Target density of states near the Fermi level among crystals of space group Pmmm

One candidate at a time, PBEsol calculations in VASP 6.6.1 give the density of states near the Fermi level of 13 crystals of space group Pmmm, until one reaches 1.04 states/eV per atom within 0.03 states/eV per atom. From earlier calculations, the candidates have the following volumes per atom.

```json
[
  {"candidate": "Y2PCl2F", "volume per atom (Å³)": 24.38},
  {"candidate": "TiVGe2", "volume per atom (Å³)": 14.72},
  {"candidate": "Co5W", "volume per atom (Å³)": 11.14},
  {"candidate": "ZrTa2NbSi4", "volume per atom (Å³)": 15.91},
  {"candidate": "ZrTi2NbSi4", "volume per atom (Å³)": 15.33},
  {"candidate": "AlCoNiPt", "volume per atom (Å³)": 12.21},
  {"candidate": "NbCoNiRu", "volume per atom (Å³)": 12.62},
  {"candidate": "FePdPt2", "volume per atom (Å³)": 14.14},
  {"candidate": "HfTaSi2", "volume per atom (Å³)": 16.15},
  {"candidate": "Ti3MoSi4", "volume per atom (Å³)": 14.12},
  {"candidate": "BaSrNbPbO6", "volume per atom (Å³)": 15.18},
  {"candidate": "CaZn2BiSb", "volume per atom (Å³)": 28.12},
  {"candidate": "HfPtSi2", "volume per atom (Å³)": 15.18}
]
```

Earlier results for crystals of space group Pmmm show that those with a larger volume per atom mostly have a lower density of states near the Fermi level, which guides the choice.

First, FePdPt2 is calculated: 0.95 states/eV per atom.

The result is too low. Next is AlCoNiPt, whose volume per atom is smaller (12.21 Å³), giving 1.03 states/eV per atom.

The result is within tolerance, and the search ends with this crystal after two runs.